This entry tracks a search for the biaxial strain in the (100) plane that brings the band gap of BeCl2 (Ibam) to 7.118 eV, within 0.006 eV, using r2SCAN+D3(BJ) calculations in the unnamed code. Bear in mind that we can only look at -2, -1, 0, +1 and +2 %, since those are the settings for which runs can be done here.

The first run, at -2 %, gives 7.004 eV. The first run sat at one end of the available settings and its value came out too low. That leaves only the settings on one side, so the next run uses -1 %, which gives 7.035 eV. A straight line through the last two runs reaches the target at about +1.7 %. The nearest available setting is +2 %, which gives 7.121 eV. This is within the tolerance of the target, so the search stops here after three runs.